We want to find the thickness of a film with (11-20) faces at which the electron affinity of MgZnO2 (P3m1) reaches 3.667 eV, within 0.010 eV. To answer this, we run calculations with PBE in VASP. The calculations are possible at 4.9, 6.6, 8.2 and 9.9 Å and at no other setting.

The first run, at 6.6 Å, gives 3.615 eV. We are below the target but cannot yet tell which way to go, so we run at 8.2 Å as well. This gives 3.669 eV. Since the value is within the tolerance, the search ends.